At what biaxial strain in the (0001) plane is the volume per atom of CuH (wurtzite) 7.716 Å³, to within 0.010 Å³? We find out with PBEsol calculations in VASP 6.6.1. Runs are possible only at -2.4, -1.2, 0, +1.2 and +2.4 %.

The first run, at -1.2 %, gives 7.649 Å³.

The current result is too low. It is known that stretching a crystal usually gives it more volume. This points to 0 %, which gives 7.720 Å³.

The result is close enough to the target of 7.716 Å³. The search stops here.